Finding the biaxial strain in the (001) plane at which ZrHf2S6 (C2/m) reached the volume per atom we wanted

What we set out to find was the biaxial strain in the (001) plane that brought the volume per atom of ZrHf2S6 (C2/m) to 21.96 Å³ within 0.03 Å³, using PBE+D3(BJ) calculations in VASP 6.6.1. Only the settings -1, -0.5, 0, +0.5 and +1 % are admissible for the calculations.

At 0 %, the starting point, the calculation gave 21.61 Å³.

At this point the value was too low. We knew that stretching a crystal usually gives it more volume, so we moved to +1 %, which gave 21.95 Å³.

That landed within the tolerance, which ended the search.